The task was to find the pressure at which the lattice parameter a of SiGeO4 (P-6m2) reached 5.474 Å, within 0.005 Å. This was answered with calculations using PBEsol in GPAW 26.7.0. Runs could be carried out only at 0, 2, 4 and 8 GPa.

Starting at 4 GPa, the calculation returned 5.424 Å.

Because pressure usually shortens the lattice parameters, a value that was too low pointed towards 2 GPa. The run at 2 GPa gave 5.448 Å.

The last two runs, joined by a straight line, pointed to about -0.2 GPa. The next run was therefore made at 0 GPa, the nearest available setting, and gave 5.474 Å.

The value fell within the tolerance around the target of 5.474 Å, which ended the search.

The following table records every run, in the sequence in which it was done.

\begin{tabular}{lr}
\hline
pressure (GPa) & a (Å) \\
\hline
4 & 5.424 \\
2 & 5.448 \\
0 & 5.474 \\
\hline
\end{tabular}